The question addressed here is which of 15 sheets that contain tin has a minimum direct gap of 1.13 eV, within 0.10 eV. The minimum direct gap is calculated with r2SCAN in VASP 6.6.1, one candidate at a time. For each candidate, the mean nearest-neighbour distance has been obtained in earlier calculations. These values are as follows.

```
candidate    mean nearest-neighbour distance (Å)
SnBiSbSe4                                 2.8895
GeSnBi4Se8                                2.8256
ZnSnO2                                    2.0201
Sn2SbPCl2                                 2.4362
HfSnS4                                    2.5470
SnAsSe                                    2.5142
ZrHfSn2Se8                                2.6719
ScSnSbS4                                  2.6831
GeSnO4                                    1.9549
GeSn3TeSe2S                               2.6395
CaSnI2F2                                  2.7107
CdSnS2                                    2.4952
Sn3TeSeS4                                 2.6207
HgSnBi4Te8                                3.0159
Sn3Te2Se3S                                2.7304
```

Among sheets that contain tin, a larger mean nearest-neighbour distance has mostly gone with a smaller minimum direct gap in earlier results, and the search makes use of this.

A first calculation for ZnSnO2 yields 1.36 eV. The result lies above the target. Moving to a larger mean nearest-neighbour distance, the next candidate is Sn2SbPCl2, at 2.4362 Å, and it gives 1.10 eV. Having reached the target after two runs, the search ends with this crystal.